The aim is to find, among 10 crystals that contain zinc, one with an effective hole mass of 0.534 mₑ (tolerance 0.030 mₑ). Each candidate is calculated in turn with PBEsol in Quantum ESPRESSO. The minimum direct gap of each candidate is known from earlier calculations and listed below.

| candidate | structure | minimum direct gap (eV) |
|---|---|---|
| Mg3ZnSi2O8 | R-3m | 3.672 |
| Mg5ZnO6 | Cmmm | 3.840 |
| Zn3CdSeS3 | R3m | 1.418 |
| Zn5Te4S | R3m | 0.503 |
| ZnHgS2 | P3m1 | 0.345 |
| ZnSiN2 | R-3m | 2.794 |
| Zn3BeTe4 | R3m | 1.610 |
| ZnPb3Se4 | P3m1 | 1.225 |
| ZnBeS2 | P-6m2 | 2.046 |
| Zn7Se6S | Imm2 | 1.273 |

Among crystals that contain zinc, a larger minimum direct gap has mostly gone with a larger effective hole mass in earlier results. The choice follows this. For Zn7Se6S, the first candidate, the result is 0.243 mₑ. Since the value is too low, we pick ZnSiN2 with its larger minimum direct gap (2.794 eV) and obtain 0.666 mₑ. A linear estimate from the last two results points to a minimum direct gap near 2.319 eV, so we take ZnBeS2 (2.046 eV), the nearest remaining, and get 0.535 mₑ. This lies close enough to the target of 0.534 mₑ, which makes this crystal the answer.